Which of 8 crystals of two elements has a Young's modulus of 241.8 GPa, within 8.0 GPa? We calculate the Young's modulus for one candidate at a time, with LDA in SIESTA 5.4.2. We start from the mean nearest-neighbour distance values of the candidates, which come from earlier calculations:

```
candidate,structure,mean nearest-neighbour distance (Å)
MgCl2,Pnnm,2.467
YP,rock salt,2.780
GaN,wurtzite,1.936
Ni3Pt,Cu3Au type,2.518
CuO,rock salt,2.065
In2O3,R-3c,2.123
SnO2,P4_2/mnm,2.063
PtTe2,Pa-3,2.720
```

For crystals of two elements, earlier results suggest that the Young's modulus is mostly lower when the mean nearest-neighbour distance is larger. We let this guide the search.

1. We start with PtTe2. Its Young's modulus comes out as 89.0 GPa.
2. The result is below the target, so we move to a smaller mean nearest-neighbour distance. The crystal CuO, at 2.065 Å, gives 166.9 GPa.
3. This lies below the target. A crystal with a smaller mean nearest-neighbour distance comes next, namely GaN (1.936 Å), and the result is 280.1 GPa.
4. A straight line through the last two results puts the target at a mean nearest-neighbour distance of about 1.980 Å. Of the crystals left, SnO2 (2.063 Å) comes nearest, and it gives 199.0 GPa.

The search ends here without a match. From the results so far and the search rule, the crystal we want should have a mean nearest-neighbour distance between 1.936 Å and 2.063 Å, but none of the untried candidates falls in that range. The closest result was that of GaN, at 280.1 GPa.